Calculations with PBEsol in Quantum ESPRESSO were used to establish the biaxial strain in the (0001) plane at which V3Ga3N8 (P-6) attained a mean nearest-neighbour distance of 1.7839 Å, with a tolerance of 0.0010 Å. The grid of settings comprised -2, -1, 0, +1 and +2 % only.

Starting at 0 %, we obtained 1.7897 Å. The value obtained so far was too high. Since stretching a crystal usually moves its atoms apart, the next run used -2 %, which gave 1.7793 Å. A linear estimate from the last two runs placed the target near -1.1 %, so the next run was made at -1 %, the closest available setting. It gave 1.7841 Å. This was within the tolerance, and the search ended.